**Search among films with (100) faces by work function**

Calculations with PBE in GPAW, done for one candidate at a time, are used to find which of 11 films with (100) faces has a work function of 4.18 eV, within 0.02 eV. The table below lists the mean nearest-neighbour distance of each candidate, taken from earlier calculations.

\begin{tabular}{lrrr}
\hline
candidate & crystal structure & film & mean nearest-neighbour distance (Å) \\
\hline
V2Ga5(100) & P4/mbm & 13.5 Å & 2.620 \\
Ta6Al2Ga7(100) & – & 10 Å, Al at the surface & 2.718 \\
Sr2LaTaAs4(100) & C2/m & 14.3 Å & 2.803 \\
Al4CuRh(100) & I422 & 9.1 Å & 2.495 \\
Co2SiGe(100) & C2/m & 17.3 Å & 2.331 \\
LiCu2P2(100) & I4/mmm & 5.8 Å & 2.316 \\
Al5Sb3As2(100) & – & 14 Å, As at the surface & 2.709 \\
CaGa3Si(100) & I4mm & 4.5 Å & 2.729 \\
Ni2SiGe(100) & P2\_1 & 4.7 Å & 2.351 \\
NbGa3(100) & I4/mmm & 3.8 Å & 2.596 \\
MgMnGe(100) & P4/nmm & 9.7 Å & 2.566 \\
\hline
\end{tabular}

Guiding the choice is a trend seen in earlier results for films with (100) faces: a larger mean nearest-neighbour distance mostly goes with a smaller work function. The first candidate is V2Ga5(100), with a work function of 4.29 eV. The next candidate, Al5Sb3As2(100), has a larger mean nearest-neighbour distance (2.709 Å), as the last result was too high. It gives 4.24 eV. Too high. Moving to a larger mean nearest-neighbour distance, the next choice is CaGa3Si(100) (2.729 Å), which yields 4.19 eV. That is close enough to 4.18 eV, so the search stops after three runs.